## Dependence of the lattice parameter a of Bi (Pm-3m) on the pressure

The question here is which pressure gives Bi (Pm-3m) a lattice parameter a of 3.1933 Å, within 0.0030 Å. It is answered by a series of PET-MAD-S 1.6 calculations in UPET. Calculations are available only at the settings 0, 1, 2 and 3 GPa.

A first calculation at 0 GPa gives a value of 3.2539 Å. At this stage the value was too high. It is known that pressure usually shortens the lattice parameters. The search therefore turned to 2 GPa, and the result was 3.2108 Å.

The last two results, joined by a straight line, point to about 2.8 GPa. Since the nearest available setting is 3 GPa, the next run is made there. It gives 3.1918 Å. The result falls within the tolerance, which ends the search after three runs.